**Finding the biaxial strain in the (0001) plane that gives GaSe (P6_3/mmc) a target band gap**

Target: a band gap of 0.58 eV ± 0.03 eV for GaSe (P6_3/mmc). The setting varied is biaxial strain in the (0001) plane, and each run is a PBE+D3(BJ) calculation in CP2K. The available settings are limited to -1, 0, +1 and +2 %.

Starting at 0 %, the value obtained is 0.82 eV.

As the result exceeds the target and one run cannot indicate the way to go, a further calculation is done at -1 %, with a result of 1.05 eV.

A straight line through the last two runs reaches the target at about +1.0 %. The nearest available setting is +1 %, which gives 0.59 eV.

The result at +1 %, 0.59 eV, is within tolerance. In total, three runs were needed.

Below is a complete list of the runs described in this section, in chronological order.

| strain (%) | band gap (eV) |
|---|---|
| 0 | 0.82 |
| -1 | 1.05 |
| 1 | 0.59 |